We looked for the share of Pd replaced by Rh that brings the density of Pd8Mo (I4/mmm) to 11.43 g/cm³, with a tolerance of 0.02 g/cm³, using MACE-MPA-0 in MACE. Our choice was restricted to the settings we could actually run, which were 0, 12.5, 62.5, 87.5 and 100 %.

We started at 0 % and got 11.38 g/cm³. The value from the first run, at the extreme setting, was too low. With only one direction left to go, we moved on to 62.5 %. This run gave 11.68 g/cm³. From a straight line through the last two runs we expect the target at about 10 %. The nearest setting is 12.5 %, giving 11.43 g/cm³. That is within the tolerance, so the search stops here.